The question addressed is which of 10 crystals of space group P3m1 has a Debye temperature of 315.64 K, within 10.00 K. The Debye temperature is calculated one candidate at a time with PET-OMat-S in UPET.

Known values of the mean atomic mass are available for every candidate, as listed here.

```
candidate,mean atomic mass (u)
GaBPN,31
MgSnPbS3,74
MnCrSbP,65
In3Bi2P,132
Co2AgRh,82
Ga3As2N,62
ZnSnAs2,83
Zr2Hf2NbVN6,64
AlPtIr,138
AlWN2,60
```

Earlier results for crystals of space group P3m1 show that those with a higher mean atomic mass mostly have a lower Debye temperature. This trend is used to guide the choice of candidates.

A first calculation was made for In3Bi2P, giving 161.28 K.

Since the result was too low, ZnSnAs2 was chosen next for its lower mean atomic mass of 83 u. A value of 244.72 K was obtained.

Drawing a straight line through the last two results gives a mean atomic mass of about 41 u for the target. Among those left, GaBPN (31 u) is nearest, and it yielded 733.44 K.

The linear estimate based on the last two results is a mean atomic mass of about 75 u. Since MgSnPbS3, with 74 u, comes nearest among the remaining candidates, it was chosen, and 270.11 K was found.

From a straight line through the last two points, the target is expected at a mean atomic mass of about 70 u. The run was made for MnCrSbP, whose mean atomic mass of 65 u is closest, giving 314.36 K.

The result matches the target, 315.64 K, and this crystal is accepted. The search is completed after five runs.